### Biaxial strain in the (0001) plane as a handle on the density of Ge2Sn4Te5Se (P3m1)

The goal is a density of 6.17 g/cm³, within 0.02 g/cm³, for Ge2Sn4Te5Se (P3m1). The setting to adjust is the biaxial strain in the (0001) plane, and each run uses PBE in VASP. Runs can only be set up at the following settings: -3, -1.5, 0, +1.5 and +3 %.

The search begins at +3 %, which gives 5.86 g/cm³.

So far the result is too low, and it is known that stretching a crystal usually lowers its density. The search therefore continues with +1.5 % and obtains 5.94 g/cm³.

The last two runs, joined by a straight line, point to about -2.8 %. At -3 %, the nearest setting available, the result is 6.18 g/cm³.

This result lies within the tolerance, and the search ends here.